The task: find, among 10 crystals of space group P4/mmm, a crystal whose volume per atom equals 15.5 Å³ to within 0.3 Å³. PBE+U calculations in VASP 6.6.1 handle one candidate at a time.

The candidates and their known mean atomic masses:

```json
[
  {"candidate": "KEuFe4As4", "mean atomic mass (u)": 71.4},
  {"candidate": "EuPd2As2", "mean atomic mass (u)": 102.9},
  {"candidate": "Sr2LuNi3O8", "mean atomic mass (u)": 46.7},
  {"candidate": "BaGd2B18", "mean atomic mass (u)": 30.8},
  {"candidate": "RbEu2Nb3O10", "mean atomic mass (u)": 51.8},
  {"candidate": "Na2TaVO6", "mean atomic mass (u)": 37.4},
  {"candidate": "RbBa2V3O10", "mean atomic mass (u)": 42.1},
  {"candidate": "Na4CrCuF8", "mean atomic mass (u)": 25.7},
  {"candidate": "RbLaV2O7", "mean atomic mass (u)": 39.8},
  {"candidate": "Gd2Ga8Co", "mean atomic mass (u)": 84.7}
]
```

We let earlier results guide the choice: for crystals of space group P4/mmm, the volume per atom is mostly larger where the mean atomic mass is higher.

1. We start with RbLaV2O7, which gives 13.9 Å³.
2. The result falls short of the target. Next comes RbEu2Nb3O10, whose mean atomic mass is higher at 51.8 u, and it yields 15.4 Å³.

This meets the target 15.5 Å³, so this crystal is the one we look for. The search ends after two runs.